Using SIESTA with PBE, candidates from 9 crystals of space group R-3m are calculated one by one until one has a maximum zone-centre phonon frequency without LO shift of 135.08 cm⁻¹ within 20.00 cm⁻¹.

Known values of the volume per atom, from earlier calculations, for each candidate:

```
candidate	volume per atom (Å³)
LiScF4	11.38
RhAgO2	13.24
ZrTaC2	12.06
ScVC2	10.55
Na2Sn2O3	19.26
Zn2BiBr	24.79
Mg2ZnPt3	16.98
Cd2SbBr	28.09
Ti2Al3	16.99
```

The choice is guided by earlier results for crystals of space group R-3m: where the volume per atom is larger, the maximum zone-centre phonon frequency without LO shift is mostly lower. With Mg2ZnPt3 as the starting point, the result is 298.37 cm⁻¹. Since the result exceeds the target, Na2Sn2O3 follows, with a larger volume per atom of 19.26 Å³, and yields 679.88 cm⁻¹. Contrary to the rule of thumb, Na2Sn2O3 takes the result away from the target, showing that volume per atom is not the whole story. Searching continues. With the value too high, Cd2SbBr is tried next for its larger volume per atom of 28.09 Å³. Result: 116.08 cm⁻¹. The search ends here, after three runs: this crystal meets the target, 135.08 cm⁻¹.